**Solution: the pressure needed for a given electronic permittivity of SiO2 (P3_121)**

We look for the pressure that brings the electronic permittivity of SiO2 (P3_121) to 2.668, allowing a deviation of 0.010. Each run uses PBEsol in VASP 6.6.1. Keep in mind that the crystal can be computed at 0, 3, 6 and 9 GPa only.

A first run is made at 0 GPa, and it gives 2.481. Next comes 6 GPa, which gives 2.673. It is chosen because the first run, made at the extreme setting, gave a value that was too low, so only settings on the opposite side are left to try. That result is close enough to 2.668, and the search stops after two runs. Interpolated between the runs, the value would equal 2.668 at about 5.84 GPa.